### Adjusting the biaxial strain in the (001) plane to set the density of SrHg2Si2 (Imm2)

We determine, through calculations with PBE in VASP, the biaxial strain in the (001) plane at which the density of SrHg2Si2 (Imm2) equals 7.46 g/cm³ within 0.02 g/cm³. Only the settings -2.4, -1.2, 0, +1.2 and +2.4 % were available for the calculations, and any answer must be drawn from them.

The search opens with a run at 0 %, which gives 7.57 g/cm³.

The value so far was too high. Because stretching a crystal usually lowers its density, the next run used +1.2 %, which gave 7.45 g/cm³.

This meets the target of 7.46 g/cm³ within the tolerance, and the search stops.

An interpolation between the runs places an exact value of 7.46 g/cm³ at roughly +1.10 %.